The task was to find the pressure at which the lattice parameter a of Fe7Co4Ni3 (P4/mmm) reached 2.8721 Å, within 0.0030 Å. This was determined with MEAM calculations in LAMMPS 22 Jul 2025. Runs were restricted to 0, 4, 8 and 16 GPa.

Run one was done at 0 GPa and gave 2.8892 Å. The last result was too high. The next setting, 4 GPa, was chosen on the side indicated by the fact that pressure usually shortens the lattice parameters. It gave 2.8708 Å. This was within the tolerance, and the search ended after two runs.